Goal: a volume per atom of 16.015 Å³ for Au (fcc), within 0.060 Å³, by adjusting the pressure. All runs use PBEsol in VASP. The available settings are 0, 4, 8, 12 and 16 GPa. I cannot run the calculation at any other value.

Starting at 4 GPa, I get 16.644 Å³. So far the result has been too high. Pressure lowers the volume per atom, which is why I chose 8 GPa for the next run. The result was 16.330 Å³. Drawing a straight line through the last two points, I expect the target at about 12.0 GPa. The run at 12 GPa, the nearest setting, gives 16.050 Å³. The search is complete after three runs, as the result falls within the tolerance.